### The biaxial strain in its plane at which SnSb2Te4 (single layer) attains a chosen electron affinity

Using VASP with PBE+SOC, we looked for the biaxial strain in its plane at which SnSb2Te4 (single layer) attains an electron affinity of 4.616 eV, accepting results within 0.020 eV. We used structures that had previously been relaxed with PBE. Runs are available at -0.8, 0, +0.8 and +1.6 % and at no other settings.

At 0 %, the starting point, the result is 4.458 eV. The value lies below the target. With only one point we cannot tell the direction, so we tried +1.6 % next and obtained 4.650 eV. The results at 0 % and +1.6 % lie on either side of the target, so +0.8 %, which lies between them, is the next setting to try. It gives 4.556 eV. We could not find a setting within the tolerance of the target. The neighbouring settings +0.8 % and +1.6 % give results on either side of 4.616 eV, and +1.6 % is the closer one at 4.650 eV. A linear estimate between them reaches the target near +1.31 %.

The runs are gathered below, in the same order in which they were performed.

\begin{tabular}{lr}
\hline
strain (\%) & electron affinity (eV) \\
\hline
0 & 4.458 \\
1.6 & 4.650 \\
0.8 & 4.556 \\
\hline
\end{tabular}